Fe5Si3 (P6_3/mcm): biaxial strain in the (0001) plane required for a target volume per atom

Question: at which biaxial strain in the (0001) plane does the volume per atom of Fe5Si3 (P6_3/mcm) reach 10.91 Å³, within 0.02 Å³? Answered by calculations with CHGNet 0.3.0 in the chgnet package. Only the following settings are open for runs: -2, -1, 0, +1 and +2 %.

Run 1, at 0 %, gives 11.12 Å³. Value too high at this point. Because stretching a crystal usually gives it more volume, the correction points toward -2 %. Run at -2 %: 10.91 Å³. That meets the target 10.91 Å³ within tolerance. Search stopped after two runs.